I wanted to find which of 11 crystals of space group P6_3/mmc has a maximum zone-centre phonon frequency without LO shift of 202.0 cm⁻¹, within 40.0 cm⁻¹, calculating the maximum zone-centre phonon frequency without LO shift for one candidate at a time with PBE in VASP. The table below gives the volume per atom of each candidate, taken from earlier calculations.

| candidate | volume per atom (Å³) |
|---|---|
| NiMoP2 | 13.57 |
| CaHCl | 17.46 |
| YAlO3 | 12.00 |
| GaInO3 | 12.01 |
| CaHBr | 19.48 |
| LiCuS | 15.13 |
| La | 37.25 |
| CaHI | 22.67 |
| KHgSb | 36.41 |
| C | 5.71 |
| ScTlS2 | 23.53 |

Among crystals of space group P6_3/mmc, earlier results indicate that a larger volume per atom usually comes with a lower maximum zone-centre phonon frequency without LO shift. This tells me which candidate to try.

I began with C, whose maximum zone-centre phonon frequency without LO shift I calculated as 1295.4 cm⁻¹. To bring the value down, I picked KHgSb, with a larger volume per atom (36.41 Å³), and got 119.7 cm⁻¹. The result is below the target. Next came ScTlS2, with a smaller volume per atom of 23.53 Å³, which gave 348.1 cm⁻¹. None of the candidates met the target of 202.0 cm⁻¹. From the search rule and the results of three runs, I expect the wanted crystal to have a volume per atom between 23.53 Å³ and 36.41 Å³. No untried candidate lies in that interval. My closest result is 119.7 cm⁻¹, for KHgSb.